Finding the pressure that gives AlInSbP (Pmm2) a chosen mean nearest-neighbour distance

The pressure is varied for AlInSbP (Pmm2). The aim is a mean nearest-neighbour distance of 2.689 Å, with a tolerance of 0.001 Å. GPAW computes each run with PBEsol. We can run the calculation at 0, 0.5, 1, 1.5 and 2 GPa, and at no other setting.

The first run is at 2 GPa. It gives 2.675 Å. The value so far is too low. We know that pressure usually brings the atoms closer together. The next setting is therefore 1 GPa. It gives 2.684 Å. A linear estimate puts the target at about 0.44 GPa. The closest setting we can use is 0.5 GPa. This yields 2.689 Å. The target of 2.689 Å is met within the tolerance. The search stops here.

Below is the complete list of runs, in the order in which they were done.

| pressure (GPa) | mean nearest-neighbour distance (Å) |
|---|---|
| 2 | 2.675 |
| 1 | 2.684 |
| 0.5 | 2.689 |